# Identification of a crystal of prescribed transverse speed of sound among crystals that contain chlorine

Calculations with PBE in VASP 6.6.1 were performed for one candidate at a time, in order to identify among 9 crystals that contain chlorine one whose transverse speed of sound is 1.132 km/s, within 0.030 km/s.

The mean atomic mass of each candidate is already known and is listed below.

| candidate | structure | mean atomic mass (u) |
|---|---|---|
| CsHgCl3 | cubic perovskite | 88.0 |
| AgCl | rock salt | 71.7 |
| ZnGeCl6 | R-3 | 43.8 |
| K2HfCl6 | Fm-3m | 52.2 |
| KHgCl3 | cubic perovskite | 69.2 |
| Li4I3Cl | Pm-3m | 55.5 |
| Ti2NCl | P-6m2 | 36.3 |
| CsRbSnCl6 | F-43m | 61.1 |
| BaSrCl4 | P4/mmm | 61.1 |

Among crystals that contain chlorine, a higher mean atomic mass has been found in earlier results to go mostly with a lower transverse speed of sound, and the choice of candidates was guided accordingly.

The search was begun with CsRbSnCl6, for which 1.234 km/s was obtained. As the value exceeded the target, KHgCl3, whose mean atomic mass is higher at 69.2 u, was calculated next and gave 1.524 km/s. The result for KHgCl3 moved away from the target, contrary to the rule of thumb, so the mean atomic mass does not alone determine the outcome. The search was continued. A crystal with a higher mean atomic mass was needed after this high value, and AgCl, at 71.7 u, was calculated, giving 1.119 km/s. The search was accordingly concluded, this crystal being the one that was looked for.